The aim is to find, among 14 crystals with the rock-salt structure, a crystal whose maximum zone-centre phonon frequency without LO shift is 138.00 cm⁻¹ to within 20.00 cm⁻¹. Candidates were calculated one after another using r2SCAN in GPAW.

Values of the bulk modulus from earlier calculations are available for all candidates and are shown in the table.

```
candidate	bulk modulus (GPa)
CsBr	12
AlN	274
LaS	85
ScBi	64
CaSe	52
CdTe	54
CsF	26
TaP	193
LuBi	61
VC	315
NbC	310
NiH	220
SrSe	45
ScS	105
```

The selection is guided by earlier results for crystals with the rock-salt structure: in these, a higher bulk modulus mostly goes with a higher maximum zone-centre phonon frequency without LO shift.

The first candidate is LaS, whose maximum zone-centre phonon frequency without LO shift comes out as 257.58 cm⁻¹. The value lies above the target. CsBr, whose bulk modulus is lower at 12 GPa, is therefore calculated next and gives 73.71 cm⁻¹. Linear estimate from the last two results: a bulk modulus of about 38 GPa. The closest remaining candidate is SrSe, at 45 GPa. It gives 137.26 cm⁻¹. The result falls within the tolerance, so this crystal is the one that was looked for, and the search ends after three runs.